The question here is simple: which thickness of a film with (110) faces gives HfSiO4 (I4_1/amd) an electron affinity of 2.91 eV, to within 0.03 eV? We answer it step by step with HSE06@PBE calculations in GPAW. These calculations start from crystal structures that had been relaxed with another method, namely PBE. Only the following settings are available for the runs: 4.7, 7, 9.4 and 11.7 Å.

The first run, at 9.4 Å, gives 2.99 eV.

We are above the target, and we cannot tell from one result which way to go. A run at 11.7 Å gives 2.91 eV.

This is within the tolerance, so we can stop. At 11.7 Å we have 2.91 eV, after two runs in total.